### Selection among crystals that contain aluminium by minimum direct gap

Among 12 crystals that contain aluminium, we seek a crystal whose minimum direct gap equals 2.07 eV to within 0.20 eV. Candidates are calculated one after the other with r2SCAN, using the unnamed code.

Earlier calculations provide the mean nearest-neighbour distance for all candidates. These values are collected below.

| candidate | structure | mean nearest-neighbour distance (Å) |
|---|---|---|
| ZnAlGaO4 | R3m | 1.92 |
| AlP | P4_2/mnm | 2.35 |
| BaZrAl2O6 | R32 | 2.00 |
| AlGa4InN6 | Cmmm | 2.07 |
| AlIn3P4 | P-43m | 2.45 |
| AlN | rock salt | 2.02 |
| Al2O3 | C2/m | 1.79 |
| ScAl3C3 | P6_3/mmc | 2.06 |
| LaAlO3 | R-3c | 2.03 |
| LuAlO3 | R-3c | 1.94 |
| AlIn2P3 | Imm2 | 2.43 |
| Lu2ScAlO6 | C2/m | 1.97 |

Earlier results for crystals that contain aluminium show that those with a larger mean nearest-neighbour distance mostly have a smaller minimum direct gap. This guides the choice of the next candidate. The first candidate is ZnAlGaO4, whose minimum direct gap comes out as 2.52 eV. Since the value is too high, the search moves to a larger mean nearest-neighbour distance and takes Lu2ScAlO6 (1.97 Å), which yields 4.54 eV. The result for Lu2ScAlO6 moved away from the target, contrary to the rule of thumb, so the mean nearest-neighbour distance alone does not determine the outcome. The search continues. Being above the target, the result points to a crystal with a larger mean nearest-neighbour distance. For AlIn2P3, with 2.43 Å, the calculation gives 1.80 eV. Joining the two most recent results by a straight line indicates a mean nearest-neighbour distance of about 2.38 Å. Among those left, AlP (2.35 Å) lies nearest and gives 2.21 eV. This is the crystal that was looked for, and the search stops here.